## A search among crystals of space group Pna2_1 for a prescribed formation energy

The question addressed is which of 13 crystals of space group Pna2_1 reaches a formation energy of -1.27 eV/atom, within 0.05 eV/atom. The formation energy is obtained candidate by candidate from PET-OMAD-S calculations in UPET 0.3.1.

The mean nearest-neighbour distance of each candidate is known from earlier calculations and is listed below.

\begin{tabular}{lr}
\hline
candidate & mean nearest-neighbour distance (Å) \\
\hline
ZnSnN2 & 2.044 \\
MgSiN2 & 1.828 \\
MgSiP2 & 2.311 \\
ScBN2 & 1.689 \\
BeSiN2 & 1.746 \\
InAlN2 & 1.957 \\
MgGeN2 & 1.914 \\
LiInSe2 & 2.539 \\
ScInN2 & 2.105 \\
GaInN2 & 1.998 \\
MgSiAs2 & 2.411 \\
MgSiSb2 & 2.624 \\
ZnGeN2 & 1.899 \\
\hline
\end{tabular}

Among crystals of space group Pna2_1, a larger mean nearest-neighbour distance has in earlier results mostly gone with a higher formation energy, and the selection is guided accordingly.

The search begins with ZnSnN2, which gives -0.08 eV/atom. The value is above the target. A smaller mean nearest-neighbour distance is therefore sought, and BeSiN2 (1.746 Å) is calculated next, giving -1.37 eV/atom. The last two results, joined by a straight line, point to a mean nearest-neighbour distance of about 1.769 Å. Calculation for the nearest remaining candidate, MgSiN2 with 1.828 Å, returns -1.31 eV/atom. This crystal therefore meets the target of -1.27 eV/atom, and the search concludes after three runs.